I looked for the pressure at which the Fermi velocity of FeNiPd2 (P2/m) hits 2.979 ×10⁵ m/s (tolerance 0.005 ×10⁵ m/s), using vdW-DF-C09 in SIESTA 5.4.2. Runs are only available at 0, 4, 8 and 12 GPa.

I started at 8 GPa and got 3.039 ×10⁵ m/s.

Too high. With one point the direction is unclear, so a second run at 4 GPa gives 2.994 ×10⁵ m/s.

That moved the right way but too little. At 0 GPa I get 2.978 ×10⁵ m/s.

This is within the tolerance, and the search is done.